We sought the pressure at which In (I4/mmm) had a basal-plane phonon-limited resistivity at 300 K of 6.6 μΩ cm, within 0.1 μΩ cm, and answered the question with PBEsol in the unnamed plane-wave code. Calculations could be performed at 0, 0.5, 1 and 1.5 GPa, and at these settings alone.

The value obtained in the first run, at 0 GPa, was 7.6 μΩ cm. The first run used the extreme setting at one end of the available range, and its value was already too high. Only settings on one side of it could therefore bring the value down, and the next run used 0.5 GPa, which gave 7.1 μΩ cm. A straight line through the last two runs reached the target at about 1.00 GPa. The nearest available setting was 1 GPa, which gave 6.6 μΩ cm. The result was therefore close enough to the target of 6.6 μΩ cm, and no further runs were made.